At which biaxial strain in the (0001) plane does the mean nearest-neighbour distance of VCrO3 (R32) reach 1.976 Å, within 0.001 Å? This section answers the question with PBE calculations in VASP. Calculations are available only at -2, -1, 0, +1 and +2 %.

The search starts at +2 %, where the result is 1.984 Å.

It is known that stretching a crystal usually moves its atoms apart. Given a result that is too high, the search continued with +1 %, which gave 1.976 Å. The result is close enough to 1.976 Å to lie within the tolerance, so the search stops here.